**Search among films that contain nickel for a given net spin moment per atom**

The search is for a crystal among 11 films that contain nickel whose net spin moment per atom is 2.2 μB within 0.1 μB. Calculations with WC in SIESTA 5.4.2 are done for one candidate at a time. All structures were relaxed with PBEsol before these calculations were carried out. For each candidate, density of states near the Fermi level is already known from earlier calculations and is listed here:

```
candidate     crystal structure                    film  DOS within 0.2 eV of the Fermi level (states/eV per atom)
MnNi(110)             CsCl type                  12.2 Å                                                        0.6
FeNi2(110)               I4/mmm                   7.0 Å                                                        1.0
FeCo2Ni(100)              I-4m2                   5.2 Å                                                        1.1
Fe3NiP2(100)             Pmn2_1                   3.5 Å                                                        0.9
Ni3Pd(110)                 Pmmm                   6.2 Å                                                        1.8
FeCoNi(100)                I4mm                   4.9 Å                                                        1.2
CoNi4(001)                 C2/m                  10.5 Å                                                        1.5
NiPt2(0001)           CdI2 type                  19.4 Å                                                        1.5
MnNi3(111)                    –  8 Å, Ni at the surface                                                        1.1
NiPt(110)                P4/mmm                   3.8 Å                                                        1.6
Fe2NiPt(110)               Pmmm                   8.5 Å                                                        0.8
```

Among films that contain nickel, net spin moment per atom mostly falls as density of states near the Fermi level rises according to earlier results. This trend was used to pick the next candidate.

The first candidate is FeCo2Ni(100), for which a net spin moment per atom of 1.7 μB is obtained.

This is too low, so a crystal with a lower density of states near the Fermi level is taken next: Fe3NiP2(100), with a density of states near the Fermi level of 0.9 states/eV per atom. It gives 1.1 μB.

Contrary to the rule of thumb, Fe3NiP2(100) moved the result away from the target. Density of states near the Fermi level alone does not decide the outcome, and the search goes on. As the result is below the target, MnNi(110) was chosen next for its lower density of states near the Fermi level (0.6 states/eV per atom). This gives 2.2 μB.

This crystal meets the tolerance and is the one that was looked for.